# Which strain along [100] under uniaxial stress gives BaSrTi2O6 (Pmm2) the wanted volume per atom

The question was at which strain along [100] under uniaxial stress the volume per atom of BaSrTi2O6 (Pmm2) reached 12.955 Å³, within 0.004 Å³. We answered it with CHGNet 0.3.0 calculations in the chgnet package. The answer had to come from runs at 0, +0.75, +1.5 and +2.25 %. Those were the only settings allowed.

We started at 0 %. The result was 12.929 Å³.

Stretching a crystal usually gives it more volume. The value so far was too low, so this fixed the side to search. We ran +1.5 % and obtained 12.986 Å³.

The linear estimate from the last two runs was about +0.68 %. The nearest setting we could use was +0.75 %. There the value was 12.954 Å³.

That met the tolerance. The search was over after three runs.